**Pressure and the volume per atom of Ga2Fe3Co3C (P4mm)**

We seek the pressure for which the calculated volume per atom of Ga2Fe3Co3C (P4mm) equals 10.93 Å³ within 0.02 Å³. All runs use PBE in VASP 6.6.1. Calculations are available only at the following settings: 0, 1.5, 3, 4.5 and 6 GPa.

We begin at 0 GPa, which yields 11.19 Å³. So far the value is too high. It is known that pressure lowers the volume per atom. The search therefore moves to 1.5 GPa, with the result 11.10 Å³. The last two results, joined by a straight line, meet the target at about 4.3 GPa. At 4.5 GPa, the available setting closest to this, the result is 10.92 Å³. This meets the target of 10.93 Å³ within the tolerance. The search is complete.